# Finding the biaxial strain in the (001) plane that gives Si5Ge (I-4m2) a chosen volume per atom

The question here is at which biaxial strain in the (001) plane the volume per atom of Si5Ge (I-4m2) reaches 20.13 Å³, to within 0.02 Å³. We answer it with Tersoff calculations in LAMMPS. Runs were not possible at arbitrary settings. We could use -2.25, -1.5, -0.75 and 0 % and no others.

We begin at 0 % and obtain 20.44 Å³.

The result so far is too high. Since stretching a crystal usually gives it more volume, the next setting should lie on the side that corrects this, so we ran -1.5 %, which gave 20.12 Å³.

This meets the target within the tolerance, and the search stops here. All together, two runs were made.

An interpolation between the runs suggests that about -1.453 % would give exactly 20.13 Å³.